### A worked search: formation energy across crystals of space group C2/m

We have 16 crystals of space group C2/m and want one whose formation energy is −0.9252 eV/atom, give or take 0.1000 eV/atom. The formation energy is calculated with VASP at the r2SCAN level, one crystal at a time.

Before we begin, it helps to look at the mean nearest-neighbour distance of each candidate, known from earlier calculations.

| candidate | mean nearest-neighbour distance (Å) |
|---|---|
| Sn3Te2Se | 3.073 |
| NaN3 | 1.493 |
| HgSn5Se6 | 2.949 |
| SnPb3Te2Se2 | 3.109 |
| YScAl2N4 | 2.110 |
| Sc3AlIn2N6 | 2.201 |
| Sr2TaInO6 | 2.109 |
| TaW2Si6 | 2.624 |
| Sn6Te5Se | 3.104 |
| Zr2HfTi3N6 | 2.195 |
| ZrWSn2Se4S4 | 2.539 |
| SiGe3O8 | 1.823 |
| ScAl3Ga2N6 | 2.034 |
| Sr2HfSnO6 | 2.154 |
| Y2Sc4Al3InN10 | 2.159 |
| Cu3BiTe4 | 2.699 |

We can use earlier results for crystals of space group C2/m here: those with a larger mean nearest-neighbour distance mostly have a higher formation energy, so this guides the choice.

The first candidate is TaW2Si6. Its formation energy comes out as −0.3249 eV/atom.

Too high. Following the rule of thumb, we move to a smaller mean nearest-neighbour distance and try Sc3AlIn2N6 (2.201 Å), which gives −1.2449 eV/atom.

We are below the target, so we go to ZrWSn2Se4S4, whose mean nearest-neighbour distance is larger at 2.539 Å. This gives −0.7117 eV/atom.

Here the search finishes, and it has not turned up the crystal we wanted. Based on our results and on the rule used to choose candidates, a mean nearest-neighbour distance between 2.201 Å and 2.539 Å would be expected, but none of the candidates still untried has one. Of everything we computed, ZrWSn2Se4S4's value of −0.7117 eV/atom was the closest.